Target: a volume per atom of 13.21 Å³ for CrW3O12 (Cm), within 0.06 Å³. Calculations with PBEsol in VASP 6.6.1 search over pressure. Runs can be made at 0, 5, 10, 15 and 20 GPa and at no other settings.

A first calculation at 0 GPa yields 13.62 Å³.

It is known that pressure lowers the volume per atom. With the current value too high, the next setting is 5 GPa, giving 13.21 Å³. This is within tolerance of the target, 13.21 Å³, and the search ends after two runs.